# Selecting from crystals that contain titanium by formation energy

We search among 12 crystals that contain titanium for one with a formation energy of -0.8141 eV/atom within 0.0400 eV/atom, computing one candidate at a time with PET-OMat-S in UPET.

Earlier calculations give the mean nearest-neighbour distance for every candidate, as the following table shows.

| candidate | structure | mean nearest-neighbour distance (Å) |
|---|---|---|
| Hf3Ti4N7 | Immm | 2.157 |
| TiWN2 | P-3m1 | 2.159 |
| Li3Ti2Ir3B | R3m | 2.171 |
| TiTaNbN3 | Imm2 | 2.145 |
| TiIrSi2 | Pmc2_1 | 2.412 |
| Ti2VMoSi4 | Pmm2 | 2.569 |
| TiSn3Se2S6 | C2 | 2.540 |
| TiRuWC | P6_3mc | 2.266 |
| Ti6AlSiC4 | P-6m2 | 2.223 |
| ZrTi2TaSi4 | Cmmm | 2.630 |
| Ti6Si2B | P-62m | 2.505 |
| TiWSn6 | C2/m | 2.946 |

Earlier results for crystals that contain titanium show that those with a larger mean nearest-neighbour distance mostly have a higher formation energy. This guides the choice of the next candidate.

We start with ZrTi2TaSi4. The calculation gives -0.4507 eV/atom. Too high. Next comes TiIrSi2, with a smaller mean nearest-neighbour distance of 2.412 Å. We obtain -0.5115 eV/atom. To lower the result, we pick Ti6AlSiC4, whose mean nearest-neighbour distance is smaller at 2.223 Å. The calculation gives -0.8420 eV/atom. The result lies within the tolerance. We take this crystal as the answer and end the search.